Ta2NbVC4 (Pmm2): the strain along [100] under uniaxial stress that gives a chosen density

The question here is the strain along [100] under uniaxial stress at which the density of Ta2NbVC4 (Pmm2) comes to 10.85 g/cm³, within 0.01 g/cm³. It is answered by calculations with r2SCAN in VASP 6.6.1. Calculations can be done at -2.25, -1.5, -0.75 and 0 % and at no other setting.

Starting at 0 %, the result is 10.72 g/cm³. It is known that stretching a crystal usually lowers its density. With the current value too low, the search continues at -0.75 %, which yields 10.77 g/cm³. By a linear estimate from the last two runs, the target lies at about -1.95 %. The next run is at -2.25 %, the nearest available setting, and gives 10.85 g/cm³. With this value the target of 10.85 g/cm³ is met, and no further run is needed.